# Finding the right biaxial strain in the (0001) plane for a chosen in-plane stress in Ca2N (R-3m)

The goal is an in-plane stress of 1.05 GPa for Ca2N (R-3m), give or take 0.20 GPa. The question is what biaxial strain in the (0001) plane gets there. We use PBEsol calculations in VASP to find out. Runs were possible at a fixed set of settings only. These were -1.5, -0.75, +0.75 and +1.5 %.

The search begins at +1.5 %, with a result of 1.90 GPa. The search tries +0.75 % next and gets 0.97 GPa. The reason for this choice is simple. The value was too high, and more stretching needs more tensile stress. That is within the tolerance, and the search ends. The runs suggest, by interpolation, that 1.05 GPa itself is reached at about +0.815 %.